Which of 8 crystals of space group Pmn2_1 that contain antimony has a bulk modulus of 97.26 GPa, within 2.00 GPa? Bulk modulus is calculated for one candidate at a time with PET-OMat-S in UPET.

Earlier calculations give the following formation energy for each candidate.

\begin{tabular}{lr}
\hline
candidate & formation energy (eV/atom) \\
\hline
In2SbAs & -0.16 \\
Ga2In4Sb3As3 & -0.17 \\
Al2SbAs & -0.29 \\
GaIn2Sb2As & -0.16 \\
Ga2SbAs & -0.22 \\
AlGaInSbAs2 & -0.24 \\
InNiPdSb & -0.29 \\
RuSbAs & -0.26 \\
\hline
\end{tabular}

Earlier results for crystals of space group Pmn2_1 that contain antimony show that those with a higher formation energy mostly have a lower bulk modulus. This guides the choice of candidates.

For Ga2In4Sb3As3, the first candidate, the calculation gives 44.31 GPa. The value is too low. RuSbAs, whose formation energy is lower at -0.26 eV/atom, is calculated next and gives 127.06 GPa. A straight line through the last two results puts the target at a formation energy of about -0.23 eV/atom. Of the candidates left, AlGaInSbAs2 comes nearest, at -0.24 eV/atom, and it gives 51.35 GPa. Status: no match. Expected formation energy range, from the results so far and the search rule: -0.26 eV/atom to -0.24 eV/atom. Untried candidates in that range: none. Closest result: RuSbAs, with 127.06 GPa.